The question was which of these 13 crystals of two elements reaches a maximum zone-centre phonon frequency without LO shift of 426 cm⁻¹, give or take 10 cm⁻¹. I worked through them one by one with SevenNet-l3i5 in SevenNet.

I already had the mean nearest-neighbour distance of every candidate from previous calculations, listed below.

```json
[
  {"candidate": "Hf2Ag", "structure": "I4/mmm", "mean nearest-neighbour distance (Å)": 3.02},
  {"candidate": "V2Ni", "structure": "antifluorite", "mean nearest-neighbour distance (Å)": 2.40},
  {"candidate": "BaSi", "structure": "Cmcm", "mean nearest-neighbour distance (Å)": 2.96},
  {"candidate": "Cu5As", "structure": "R32", "mean nearest-neighbour distance (Å)": 2.59},
  {"candidate": "TiAl", "structure": "P4/mmm", "mean nearest-neighbour distance (Å)": 2.82},
  {"candidate": "Al3Co", "structure": "P4_2/mnm", "mean nearest-neighbour distance (Å)": 2.35},
  {"candidate": "Cu3Sn", "structure": "Pmmn", "mean nearest-neighbour distance (Å)": 2.64},
  {"candidate": "PtW2", "structure": "fluorite", "mean nearest-neighbour distance (Å)": 2.63},
  {"candidate": "Hf8C5", "structure": "R-3m", "mean nearest-neighbour distance (Å)": 2.27},
  {"candidate": "CoCu7", "structure": "P-6m2", "mean nearest-neighbour distance (Å)": 2.54},
  {"candidate": "TiRu", "structure": "CsCl type", "mean nearest-neighbour distance (Å)": 2.67},
  {"candidate": "Ge7C", "structure": "P-43m", "mean nearest-neighbour distance (Å)": 2.24},
  {"candidate": "Si7Sn9", "structure": "P3m1", "mean nearest-neighbour distance (Å)": 2.61}
]
```

From what we already know about crystals of two elements, a lower maximum zone-centre phonon frequency without LO shift usually comes with a larger mean nearest-neighbour distance. That guided the next pick. The first candidate was Hf2Ag. Its maximum zone-centre phonon frequency without LO shift is 147 cm⁻¹. Too low. Next I took Cu5As, whose mean nearest-neighbour distance is smaller (2.59 Å), and got 221 cm⁻¹. As the last result was too low, the search moved to a smaller mean nearest-neighbour distance and took Hf8C5 (2.27 Å), giving 642 cm⁻¹. A linear estimate from the two latest results gives a mean nearest-neighbour distance near 2.43 Å. I picked V2Ni, whose mean nearest-neighbour distance of 2.40 Å is closest, and found 287 cm⁻¹. From a linear estimate based on the last two results, the target should be near a mean nearest-neighbour distance of 2.35 Å. The closest remaining candidate is Al3Co, at 2.35 Å, which gave 427 cm⁻¹. So this is the crystal I was looking for, and I stopped after five runs.